**Finding a crystal with a chosen minimum direct gap among crystals that contain tantalum**

Among 11 crystals that contain tantalum, we want one whose minimum direct gap comes to 1.2 eV, within 0.1 eV. The calculations use PBE in Quantum ESPRESSO, one candidate at a time. Keep in mind that the structures were first relaxed with LDA, and only then were the values calculated with another method.

Here is the mean atomic mass of each candidate, which is already known:

```
candidate   structure  mean atomic mass (u)
YTaGe2O6        Fm-3m                    51
ScTaGe2O6       Fm-3m                    47
Ca2ScTaO6      P4/mmm                    40
ScTaSn2O6      P4/mmm                    56
Li2TaSbO6          R3                    41
Ta2O5          I4/mmm                    63
KLiTaNbO6          R3                    42
NaLiTaNbO6         R3                    40
Li7TaSe6           R3                    50
Li7TaO6            R3                    23
Ba2ScTaO6      P4/mmm                    60
```

Earlier results tell us something useful about crystals that contain tantalum: when the mean atomic mass is higher, the minimum direct gap is mostly smaller. This guides which candidate we pick.

1. For Li7TaO6, the first one we try, the minimum direct gap is 4.9 eV.
2. Since the result is too high, the next candidate should have a higher mean atomic mass. We take ScTaSn2O6 (56 u) and get 1.6 eV.
3. A linear estimate based on the last two results points to a mean atomic mass of about 60 u. We pick Ba2ScTaO6, whose mean atomic mass of 60 u is nearest among the remaining crystals, and get 1.2 eV.

That is the crystal we wanted. The search ends here.